The aim is to find the biaxial strain in the (11-20) plane at which the minimum direct gap of CsGeI3 (R3m) comes to 0.75 eV, within 0.01 eV, using optB86b-vdW calculations in VASP. Before these calculations, all structures were relaxed with PBEsol. The accessible settings are limited to -1, -0.5, 0, +0.5 and +1 %, and no intermediate values can be run.

A first run at 0 % yields 0.80 eV.

To find the direction, a second run is made at -0.5 %, because the first value is too high. The result is 0.78 eV.

The last two runs, joined by a straight line, put the target near -1.25 %. -1 % is the closest available setting and gives 0.75 eV.

The search is complete, since this value is within the tolerance.

The table below gives every run from this study in the order it was carried out.

```
strain (%)  minimum direct gap (eV)
0                              0.80
-0.5                           0.78
-1                             0.75
```